Among 10 crystals with the rock-salt structure, the one with a lattice parameter a of 3.978 Å, within 0.100 Å, is sought. The lattice parameter a is calculated with SevenNet-l3i5 in SevenNet 0.13.0 for one candidate at a time. For all candidates, the mean atomic mass is available in advance, as listed below.

| candidate | mean atomic mass (u) |
|---|---|
| CaS | 36.1 |
| LiH | 4.0 |
| LiBr | 43.4 |
| LaSb | 130.3 |
| YAs | 81.9 |
| TmN | 91.5 |
| SrO | 51.8 |
| CrC | 32.0 |
| RbI | 106.2 |
| HoP | 98.0 |

The choice of candidates is guided by earlier results for crystals with the rock-salt structure, in which a higher mean atomic mass mostly goes with a larger lattice parameter a. The search starts with CrC, which gives 4.105 Å. This result is above the target, so a crystal with a lower mean atomic mass is taken next: LiH, whose mean atomic mass is 4.0 u. It gives 4.008 Å. This is within the tolerance around the target of 3.978 Å, so this crystal is the one sought. The search is ended after two runs.